Which of 8 films with (111) faces has a surface energy of 0.67 J/m², within 0.05 J/m²? To answer this, the surface energy is computed with PBEsol, using VASP 6.6.1, for one candidate at a time.

For each candidate, the mean nearest-neighbour distance has already been calculated. These values are given in the table that follows.

```
candidate   crystal structure    film  mean nearest-neighbour distance (Å)
Co3Au(111)         Cu3Au type   6.3 Å                                2.443
Rb2Se(111)       antifluorite   9.2 Å                                3.441
Al2Au(111)       antifluorite  17.3 Å                                2.585
CaCd3(111)         Cu3Au type   7.9 Å                                3.106
Cu3Pt(111)         Cu3Au type  10.6 Å                                2.570
TiZn3(111)         Cu3Au type  11.1 Å                                2.679
Mg2Si(111)       antifluorite  18.3 Å                                2.715
Mg3Cd(111)         Cu3Au type   5.1 Å                                3.104
```

Earlier results for films with (111) faces indicate that the mean nearest-neighbour distance and the surface energy mostly move in opposite directions. Candidates with a larger mean nearest-neighbour distance are therefore expected to have a lower surface energy.

The first candidate is CaCd3(111), whose surface energy comes out as 0.58 J/m². This is too low, so the next candidate should have a smaller mean nearest-neighbour distance: Mg3Cd(111), with 3.104 Å. It gives 0.63 J/m². This is close enough to the target of 0.67 J/m², and the search among the crystals ends here.